From 8 crystals that contain arsenic, a crystal with a refractive index of 2.516, within 0.040, is to be found. Candidates are calculated singly with PBEsol in the unnamed plane-wave code.

The table below lists the minimum direct gap of every candidate, as obtained in earlier calculations.

| candidate | structure | minimum direct gap (eV) |
|---|---|---|
| Al6AsN5 | P31m | 2.77 |
| Al5AsN4 | I-4 | 1.77 |
| SrBiAsO6 | P312 | 1.86 |
| BaBiAsO6 | P312 | 1.84 |
| Al3AsP2 | Imm2 | 1.46 |
| RbLuAsI | R3m | 1.99 |
| Al4CdAs4S | R3m | 1.45 |
| Al5AsP4 | I-4 | 1.83 |

The choice is guided by a trend seen in earlier results for crystals that contain arsenic: as the minimum direct gap rises, the refractive index mostly falls.

First, BaBiAsO6 is calculated. Its refractive index is 2.054. Too low. A smaller minimum direct gap is chosen next, that of Al4CdAs4S (1.45 eV), which yields 2.981. A straight line through the last two results puts the target at a minimum direct gap of about 1.65 eV. Al5AsN4 comes nearest among those left (1.77 eV) and gives 2.517. The search among the crystals ends here, since this one fulfils the condition.